# Matching of a target formation energy within a set of crystals that contain niobium

Which of 9 crystals that contain niobium has a formation energy of −2.83 eV/atom, to within 0.07 eV/atom, is determined by calculating one candidate after another with r2SCAN in VASP.

The candidates are listed below together with their mean nearest-neighbour distance, taken from earlier calculations.

| candidate | structure | mean nearest-neighbour distance (Å) |
|---|---|---|
| TaNb3Si8 | C222 | 2.5417 |
| TaNbO5 | Immm | 1.9313 |
| Hf3Nb2SiN6 | P-3m1 | 2.1411 |
| TaNb5O15 | P1 | 1.9190 |
| Sr3HfTaNbO9 | Amm2 | 2.1822 |
| HfNbPb2O6 | P4/mmm | 2.2010 |
| TaNbO5 | I4mm | 1.9054 |
| NbVO4 | I-4m2 | 1.9781 |
| Ta3NbO5 | Cm | 2.1146 |

The choice of the next candidate was guided by earlier results for crystals that contain niobium, according to which the formation energy mostly rises with the mean nearest-neighbour distance. Starting with HfNbPb2O6, a value of −2.50 eV/atom is obtained. A crystal with a smaller mean nearest-neighbour distance is required because the result lies above the target. Hf3Nb2SiN6, with a mean nearest-neighbour distance of 2.1411 Å, is calculated next and gives −1.28 eV/atom. The result for Hf3Nb2SiN6 departs from the target despite the rule of thumb. Since the mean nearest-neighbour distance is evidently not all that matters, the search is continued with the remaining candidates. As the value exceeds the target, a candidate with a smaller mean nearest-neighbour distance is chosen, namely TaNbO5 (I4mm) (1.9054 Å), which yields −2.86 eV/atom. This is within the tolerance of the target, −2.83 eV/atom, and this crystal is therefore identified as the one sought. The search ended after three runs.